**A search of crystals of three elements for a given effective hole mass**

Which of 15 crystals of three elements has an effective hole mass of 1.7 mₑ, within 0.1 mₑ? To find out, the effective hole mass was calculated for one candidate after another with PBE+D3(BJ) in CP2K 2026.2.

The following table shows the band gap of each candidate, which was obtained in earlier calculations.

\begin{tabular}{lrr}
\hline
candidate & structure & band gap (eV) \\
\hline
In6Se5S & Cm & 0.36 \\
Ca2Sb2Te5 & P-3m1 & 0.41 \\
GaInSe2 & R3m & 0.32 \\
Al5Sb3As2 & I-4m2 & 0.91 \\
SrSnS3 & Pnma & 0.64 \\
GeSn3S8 & P2/m & 0.62 \\
ZnCdTe2 & P3m1 & 0.78 \\
ZnSn3O4 & P4mm & 0.55 \\
Cs3I2Br & C2/m & 3.80 \\
Ga8Se7S & P3m1 & 0.74 \\
BiSbBr6 & C2 & 2.27 \\
Al4As3P & P-4m2 & 1.41 \\
Al2SbP & R3m & 0.41 \\
RbIF2 & R-3m & 2.40 \\
Sn3Se5S & R3 & 0.31 \\
\hline
\end{tabular}

Earlier results for crystals of three elements show that those with a larger band gap mostly have a larger effective hole mass, and this was used to guide the choice of candidates. For the first candidate, GeSn3S8, the effective hole mass is 0.6 mₑ. Since the result is too low, I moved to RbIF2, whose band gap is larger at 2.40 eV, and this gives 2.2 mₑ. The value is above the target, so the next candidate has a smaller band gap. This is Al4As3P (1.41 eV), which gives 0.3 mₑ. Based on a straight line through the last two results, the band gap needed is about 2.14 eV. The closest remaining candidate is BiSbBr6 (2.27 eV), giving 1.7 mₑ. This is within the tolerance, so this crystal is the one that was being looked for.